## On the biaxial strain in the (0001) plane required for a given in-plane stress of Cd2SeS (R-3m)

This problem asks for the biaxial strain in the (0001) plane that brings the in-plane stress of Cd2SeS (R-3m) to 1.76 GPa, within 0.20 GPa. Each run is a PBE+D3 calculation in CP2K. Runs are possible at -1.6, -0.8, +0.8 and +1.6 %, and at no intermediate or other setting.

Starting at +0.8 %, the calculation gives 0.91 GPa. With the value too low, the choice of the next setting follows from physics: more stretching needs more tensile stress. The run at +1.6 % gives 1.83 GPa. This is within the tolerance, and the search ends here. An interpolation between the runs places the exact value of 1.76 GPa at about +1.539 %.